At which biaxial strain in the (0001) plane does CaYMg4 (P-6m2) reach a density of 2.322 g/cm³, within 0.005 g/cm³? Runs with PBEsol in VASP 6.6.1 answer this. The available settings are -1.6, -0.8, 0, +0.8 and +1.6 %, and no others can be run.

Starting at 0 %: 2.377 g/cm³. As stretching a crystal usually lowers its density, a value that is too high calls for a step toward +1.6 %. That run gives 2.325 g/cm³. The target is met within tolerance after two runs. No further runs.